### Setting the strain normal to the plane of ZnO (wurtzite) by way of the biaxial strain in the (0001) plane

At which biaxial strain in the (0001) plane does the strain normal to the plane of ZnO (wurtzite) reach 1.055 %, within 0.100 %? Calculations with PBEsol in VASP should answer this. Only a fixed set of settings can be run here: -1, -0.5, +0.5 and +1 %.

The first run, at -0.5 %, gives 0.520 %.

We are too low at the moment. Since a crystal that is stretched in a plane usually gets thinner across it, -1 % is the sensible next step. It comes out at 1.024 %. Good enough. The search is finished.